### Screening crystals of space group Pm-3m for a target entropy at 298 K

Among 11 crystals of space group Pm-3m, the aim is an entropy at 298 K of 42.00 J/(K·mol of atoms) (tolerance 1.00 J/(K·mol of atoms)). Candidates are calculated one by one using PBEsol in VASP 6.6.1. The candidates and their mean nearest-neighbour distance, as obtained in earlier calculations, are:

| candidate | mean nearest-neighbour distance (Å) |
|---|---|
| La3AlN | 2.7210 |
| KNa3Br4 | 3.0621 |
| Y4Sb3P | 3.0027 |
| Rb3KF4 | 2.7731 |
| Rb3KBr4 | 3.3921 |
| Rb3KCl4 | 3.2404 |
| Hf3TaC4 | 2.2789 |
| LaY3As4 | 2.9243 |
| Hf4CN3 | 2.2594 |
| ZrIn3N4 | 2.3348 |
| Rb3KI4 | 3.6184 |

For crystals of space group Pm-3m, a higher entropy at 298 K has mostly been found together with a larger mean nearest-neighbour distance, and the selection relies on this.

For ZrIn3N4, the first candidate, the entropy at 298 K comes out as 25.30 J/(K·mol of atoms).

This is too low, so a crystal with a larger mean nearest-neighbour distance follows: LaY3As4, with 2.9243 Å. It gives 35.19 J/(K·mol of atoms).

Linear estimation gives a mean nearest-neighbour distance of about 3.3302 Å for the target. Among the candidates left, Rb3KBr4 lies nearest at 3.3921 Å, and its result is 52.92 J/(K·mol of atoms).

From a straight line through the latest two points, the target corresponds to a mean nearest-neighbour distance of about 3.1040 Å. We calculate KNa3Br4 (3.0621 Å), the closest match, and obtain 46.10 J/(K·mol of atoms).

Since the value lies above the target, we choose Y4Sb3P, a crystal with a smaller mean nearest-neighbour distance (3.0027 Å). It returns 37.22 J/(K·mol of atoms).

The search ends without a match. The results so far and the guiding rule place the wanted crystal at a mean nearest-neighbour distance between 3.0027 Å and 3.0621 Å, yet no untried candidate lies in that interval. The closest result, 46.10 J/(K·mol of atoms), belongs to KNa3Br4.